We sought the share of Zr replaced by Hf at which the lattice parameter a of Sc3Zr3FeTe2 (Amm2) reaches 3.7784 Å, within 0.0050 Å, using MACE-MPA-0 calculations in MACE. Runs can be carried out only at 0, 33.3, 66.7 and 100 %, with no intermediate settings.

The search starts at 0 % with a result of 3.7507 Å. With the first run placed at one end of the range of settings and its result too low, all remaining candidates lie on a single side. Among them, 33.3 % comes next, and it gives 3.7657 Å. A straight line through the last two runs reaches the target at about 61 %. The nearest available setting is 66.7 %, which gives 3.7671 Å. The last step went in the right direction but not far enough, so we continued further to 100 %, which gives 3.7933 Å. The target of 3.7784 Å lies between the results for the neighbouring settings 66.7 % and 100 %, but neither result is within the tolerance. The closer of the two is 66.7 %, with 3.7671 Å, and a straight line between the two results reaches the target at about 81 %.